The task is to find which of 9 crystals of space group R-3m that contain nitrogen has a density of states near the Fermi level of 0.45 states/eV per atom, within 0.01 states/eV per atom. The density of states near the Fermi level is calculated for one candidate at a time, with LDA in SIESTA 5.4.2. The calculations use crystal structures that had already been relaxed with another method, PBE. The following list gives the known mean atomic mass for all candidates.

| candidate | mean atomic mass (u) |
|---|---|
| Zr4HfN5 | 61.3 |
| ZrHf3N4 | 85.3 |
| ZrMoN2 | 53.8 |
| ZrTiN2 | 41.8 |
| TaNb3C2N2 | 64.0 |
| TiNb3N4 | 47.8 |
| Ti4CrN5 | 31.3 |
| Hf5C2N3 | 95.8 |
| ZrTi3N4 | 36.4 |

Within crystals of space group R-3m that contain nitrogen, those with a higher mean atomic mass have in earlier results mostly shown a lower density of states near the Fermi level, so the mean atomic mass serves as a guide when choosing among the candidates.

1. For the first candidate, Zr4HfN5, the calculation gives 0.34 states/eV per atom.
2. The result is too low, so we pick ZrTi3N4, which has a lower mean atomic mass of 36.4 u. Its calculation gives 0.40 states/eV per atom.
3. Since the result is below the target, we turn to a crystal with a lower mean atomic mass, namely Ti4CrN5 (31.3 u). It gives 0.46 states/eV per atom.

The search is thus finished after three runs, since this crystal is the one we set out to find.